**Tuning the volume per atom of YTaCl8 (P2) by share of Cl replaced by Br**

At which share of Cl replaced by Br does the volume per atom of YTaCl8 (P2) come to 32.62 Å³, within 0.20 Å³? We answer this with PBE+D3(BJ) calculations in VASP. Runs are available at 0, 37.5, 50, 87.5 and 100 % and at no other setting.

We start at 37.5 % and obtain 30.05 Å³. The result is too low. One point does not fix the direction, so we test 0 %, which yields 27.93 Å³.

A straight line through the last two runs reaches the target at about 83 %. The nearest available setting, 87.5 %, gives 32.09 Å³. A straight line through the two latest points meets the target near 99 %. At 100 %, the closest available setting, we obtain 32.53 Å³. This falls inside the tolerance, and no further run is needed.